### Crystals of space group P6_3/mmc that contain oxygen: locating a crystal with a chosen mean nearest-neighbour distance

Target: a mean nearest-neighbour distance of 1.7170 Å, within 0.0300 Å. Candidates: 11 crystals of space group P6_3/mmc that contain oxygen. Method: PBEsol in VASP, one candidate per run.

Below, each candidate appears with its known mean atomic mass.

```
candidate  mean atomic mass (u)
YAgO2                        57
CsInO2                       70
YAuO2                        79
Cs3CuO                       96
YVO3                         38
KAuO                         84
YGaO3                        41
Sc2SO2                       31
BaCO3                        39
GeO2                         35
NiAgO2                       50
```

The choice follows a trend from earlier results for crystals of space group P6_3/mmc that contain oxygen: where the mean atomic mass is higher, the mean nearest-neighbour distance is mostly larger. The search begins with KAuO, which gives 2.5454 Å. Too high, so a crystal with a lower mean atomic mass is tried: GeO2, at 35 u, which gives 1.7186 Å. The result is close enough to 1.7170 Å, so this is the crystal looked for.